# A crystal with a chosen formation energy among crystals that contain scandium

Task: among 14 crystals that contain scandium, find one with a formation energy of -0.67 eV/atom, within 0.08 eV/atom. Method: PBE. Program: VASP. One candidate per run.

Table: mean nearest-neighbour distance for each candidate, from earlier calculations.

\begin{tabular}{lr}
\hline
candidate & mean nearest-neighbour distance (Å) \\
\hline
ScVSi2 (Pmn2\_1) & 2.490 \\
ScAlIn2O6 (R3) & 2.005 \\
YSc2AlN4 (P2/m) & 2.229 \\
LuScTa2O8 (P2) & 1.976 \\
Sc3CdC (Pm-3m) & 2.474 \\
YSc2AlN4 (Cmme) & 2.215 \\
ScTi4TaGa8 (C2/m) & 2.645 \\
ScIn2Cu3O6 (C2/m) & 1.933 \\
Sc6BiSb (P-6m2) & 3.167 \\
ScInO3 (P3m1) & 2.136 \\
YSc2GaN4 (I-4m2) & 2.248 \\
YSc3Ga2N6 (Pmm2) & 2.206 \\
ScIrSi3 (I4mm) & 2.457 \\
Cs2KScH6 (Fm-3m) & 2.346 \\
\hline
\end{tabular}

The choice uses a trend seen before in crystals that contain scandium. Crystals of this kind with a larger mean nearest-neighbour distance mostly have a higher formation energy. Start with ScTi4TaGa8. The run gives -0.41 eV/atom. This is too high. The next choice is ScVSi2, whose mean nearest-neighbour distance is smaller, at 2.490 Å. It gives -0.60 eV/atom. This is the crystal we were looking for. No further candidate is needed.